# What biaxial strain in the (100) plane gives Na2CO3 (C2/m) the minimum direct gap we are after

The aim was a minimum direct gap of 3.54 eV for Na2CO3 (C2/m), within 0.01 eV, by adjusting the biaxial strain in the (100) plane. All runs were LDA calculations in GPAW. For the geometries, I used structures that had been relaxed with PBE beforehand. We can run at 0, +1.2, +2.4 and +3.6 %, but not at anything in between or beyond those.

The first run, at 0 %, gave 3.60 eV.

The first run used a setting at one end of the range, and its result was too high. That leaves only the settings on one side, so I tried +1.2 % next, which gave 3.54 eV.

That falls within the tolerance, so no further runs were needed.